10 crystals of four elements are candidates. Goal: minimum direct gap 0.45 eV within 0.10 eV. The minimum direct gap of each is computed in turn with vdW-DF-cx in Quantum ESPRESSO. The crystal structures were relaxed beforehand with PBEsol. Candidates, with mean atomic mass as already known:

| candidate | structure | mean atomic mass (u) |
|---|---|---|
| K2CaC2O6 | R-3m | 22 |
| Zn2CdSe2S | P3m1 | 72 |
| MgPbSeS | R3m | 86 |
| Al3Ga3In2N8 | Pm | 39 |
| Ba2TiSnO6 | P4/mmm | 54 |
| GaCu2BS4 | I-4 | 42 |
| Sc2AlInN4 | Cm | 36 |
| K2LaAlTe4 | C2/m | 94 |
| Li2TaNbO6 | R3 | 38 |
| Pb5TeSe2S2 | R-3m | 139 |

Guide for the choice: in earlier results on crystals of four elements, those with a higher mean atomic mass mostly had a smaller minimum direct gap.

Candidate 1, Al3Ga3In2N8: minimum direct gap 1.42 eV. Too high. Next is Zn2CdSe2S, with the higher mean atomic mass of 72 u, giving 1.09 eV. From a straight line through the last two points, the target corresponds to a mean atomic mass of about 136 u. Pb5TeSe2S2, at 139 u, comes nearest among those left and yields 0.35 eV. This crystal matches the target of 0.45 eV. The search ends after three runs.